**Target band gap of Ca2SiO4 (I4/mmm): search over the biaxial strain in the (110) plane**

We search for the biaxial strain in the (110) plane that gives Ca2SiO4 (I4/mmm) a band gap of 4.205 eV within 0.008 eV. The band gap is calculated with PBEsol in VASP. Only the settings -1, 0, +1 and +2 % are available for calculation.

A first calculation at 0 % gives 4.264 eV. This value is too high. One run does not show which way to move, so a second run is made at +2 %. It gives 4.179 eV. The last two runs, joined by a straight line, point to about +1.4 %. The closest available setting, +1 %, gives 4.221 eV. No available setting meets the target of 4.205 eV within the tolerance. The target falls between the results for +1 % and +2 %, which are adjacent settings. Of these two, +1 % comes closest, with 4.221 eV. Linear interpolation places the target at about +1.4 %.